## Tuning the in-plane stress of Si2Ge2SnC (P3m1) by biaxial strain in the (0001) plane

The goal is an in-plane stress of -1.94 GPa for Si2Ge2SnC (P3m1), within 0.40 GPa. We vary the biaxial strain in the (0001) plane and calculate with PET-MAD-S 1.6+D3(BJ) in UPET 0.3.1. Calculations are available only at -2, -1, +1 and +2 %.

The search begins at -2 %, with a result of -4.49 GPa. Because more stretching needs more tensile stress, a result that is too low points to +1 %. That setting gives 1.99 GPa.

A straight line through the last two runs reaches the target at about -0.8 %. The nearest available setting is -1 %. It gives -2.16 GPa. This is within the tolerance of the target, so the search stops.